Thickness of a film with (110) faces as a handle on the minimum direct gap of CdTe (zinc blende)

Using PBEsol in VASP 6.6.1, we vary the thickness of a film with (110) faces for CdTe (zinc blende) until its minimum direct gap comes to 1.43 eV, within 0.02 eV. We can run the calculations at 6.9, 9.2, 11.5 and 13.8 Å, and at no other settings.

Starting at 13.8 Å, we get 1.21 eV. An extreme setting was used first, and the result was too low. The remaining candidates all lie on one side of it. Next is 11.5 Å, with a result of 1.30 eV. The step helped but did not go far enough. At 9.2 Å, further along, the result is 1.44 eV. That meets the target: at 9.2 Å, the result is 1.44 eV, after three runs in all.